## Finding a crystal with a chosen shear modulus among crystals of space group Fmmm

Among 8 crystals of space group Fmmm, we seek one whose shear modulus equals 69.6 GPa within 2.0 GPa, evaluating the candidates one after another with PBE in VASP.

The candidates and their volumes per atom, known from earlier calculations, are listed below.

| candidate | volume per atom (Å³) |
|---|---|
| TaMo2 | 16.5 |
| W2MoSi6 | 13.6 |
| TiW2 | 16.2 |
| NbMo2 | 16.5 |
| Ta2Mo | 17.4 |
| TaW2 | 16.7 |
| WMo2 | 15.9 |
| NbW2 | 16.7 |

Among crystals of space group Fmmm, a larger volume per atom has mostly gone with a lower shear modulus in earlier results, which helped direct the search. The first candidate is NbMo2, whose shear modulus comes out as 97.0 GPa. To bring the result down, we choose a crystal with a larger volume per atom, Ta2Mo at 17.4 Å³, which gives 68.7 GPa. This crystal therefore meets the target of 69.6 GPa, which completes the search after two runs.